Among 11 crystals that contain palladium, we look for a mean nearest-neighbour distance of 2.750 Å, within 0.010 Å. Calculations with r2SCAN in VASP handle one candidate at a time.

For every candidate, the mean atomic mass is already known:

```
candidate,mean atomic mass (u)
Ba2PdF6 (I4/mmm),55
Co5Pd3 (Amm2),77
Ti2NiPd3Ge3 (Amm2),77
LaPd2 (P6/mmm),117
TaPd2 (I4/mmm),131
AuPd (Imma),152
ZrTi2PdSi4 (Pmmm),51
Pd3Sn (Cu3Au type),109
Co2Pd2BiSbAs2 (Pmm2),101
Tl2PdCl4 (P4/mmm),94
Li2PdSb (F-43m),61
```

For crystals that contain palladium, the mean atomic mass and the mean nearest-neighbour distance tend to rise together. Earlier results show that a higher mean atomic mass mostly means a larger mean nearest-neighbour distance. The search follows that hint.

The first calculation is for Ba2PdF6. It yields 2.314 Å.

That is too low, so the next candidate should have a higher mean atomic mass. The choice is TaPd2, whose mean atomic mass is 131 u. It gives 2.741 Å.

This crystal is the one the search was looking for.